# Looking through crystals that contain oxygen for a given mean nearest-neighbour distance

I want to find which of 12 crystals that contain oxygen has a mean nearest-neighbour distance of 1.962 Å, within 0.020 Å. I calculate the mean nearest-neighbour distance one candidate at a time with rSCAN in VASP.

Each candidate is listed with its mean atomic mass, known beforehand.

| candidate | structure | mean atomic mass (u) |
|---|---|---|
| HfTiPb2O6 | R3m | 74 |
| BSbO4 | I-4 | 33 |
| BaSrHf2O6 | Amm2 | 68 |
| ScInCu2O4 | P-3m1 | 44 |
| Hf2SnO6 | Immm | 64 |
| ZrGeO4 | R-3m | 38 |
| Sr2HfSnO6 | I4/m | 57 |
| Hf3Nb2O10 | I4/mmm | 59 |
| Li2AlFeO4 | Pmn2_1 | 20 |
| YPO4 | I4_1/amd | 31 |
| CdO | rock salt | 64 |
| TiWO4 | I-4m2 | 49 |

The choice is guided by earlier results for crystals that contain oxygen, where a higher mean atomic mass has mostly come with a larger mean nearest-neighbour distance.

I start with Li2AlFeO4, which gives 1.828 Å.

That is too low, so I take a crystal with a higher mean atomic mass: YPO4, with 31 u. It gives 1.664 Å.

The rule of thumb fails for YPO4: the result moved away from the target. Clearly the mean atomic mass is not all that matters. I keep searching. To bring the value up I go to a higher mean atomic mass: TiWO4 at 49 u gives 1.953 Å.

The result is close enough to 1.962 Å, which makes this the crystal I was after.